# Finding the biaxial strain in the (001) plane at which BaSrIrO4 (I4mm) reaches a target mean nearest-neighbour distance

Which biaxial strain in the (001) plane gives BaSrIrO4 (I4mm) a mean nearest-neighbour distance of 2.1442 Å, to within 0.0005 Å? This is determined by calculations with PBEsol in the unnamed code. Calculations are limited to -2.4, -1.2, 0, +1.2 and +2.4 %.

At 0 %, the result is 2.1487 Å. The search moves to −1.2 %, because the value is too high and stretching a crystal usually moves its atoms apart. At −1.2 % the result is 2.1463 Å. From the last two runs, a linear estimate gives roughly −2.3 %. The closest setting that can be used is −2.4 %. It yields 2.1445 Å. This matches the target within tolerance. Three runs in total.